The aim is to find the biaxial strain in the (001) plane at which the mean nearest-neighbour distance of SiGe (Pm) reaches 2.395 Å, within 0.002 Å. Calculations with PBE in GPAW 26.7.0 are used to answer this. Calculations are available only at the settings -1, 0, +1 and +2 %.

The first run, at 0 %, gives 2.408 Å. The value so far is too high. Since stretching a crystal usually moves its atoms apart, the next run used -1 %, which gave 2.396 Å. This is close enough to the target of 2.395 Å, and the search stops.